**Matching a set Debye temperature within crystals that contain tungsten**

One candidate at a time, calculations with PBEsol in the unnamed plane-wave code determine the Debye temperature until one of 10 crystals that contain tungsten gives 658 K within 20 K.

The table below gives the known mean atomic mass for all candidates.

```
candidate          mean atomic mass (u)
Au4W (I4/m)                         194
Ta2NbWMo2 (Cmm2)                    138
Nb3AgPtW3 (Pmmm)                    142
VWC2 (Pmm2)                          65
Ta2PtW (P4/mmm)                     185
TiWC (P3m1)                          81
VCo2WSi2 (Pmc2_1)                    68
Zr2W3N5 (P-6m2)                      80
V2W3N5 (P-6m2)                       72
TaWMoN3 (P3m1)                       84
```

The search relies on a trend from earlier results for crystals that contain tungsten: where the mean atomic mass is higher, the Debye temperature is mostly lower.

Starting with Ta2PtW, the search obtains 283 K.

The value is too low, so Zr2W3N5, with a lower mean atomic mass of 80 u, comes next and gives 578 K.

Since the value lies below the target, the search picks VWC2, whose mean atomic mass of 65 u is lower. It gives 664 K.

The search ends here, after three runs, with this crystal as the answer.